The question here is at which biaxial strain in the (001) plane the density of TiSi (Cmmm) reaches 4.56 g/cm³, within 0.01 g/cm³. Calculations with PBEsol in VASP 6.6.1 are used to answer it. Only the settings -4.5, -3, -1.5 and 0 % were available for the runs.

A first run is made at 0 % and gives 4.47 g/cm³.

It is known that stretching a crystal usually lowers its density. With the present value too low, the next run therefore uses -3 %, which yields 4.63 g/cm³.

According to a linear estimate from the last two runs, the target lies near -1.7 %. The closest available setting, -1.5 %, gives 4.56 g/cm³.

Here the tolerance is met, and the search stops after three runs in total.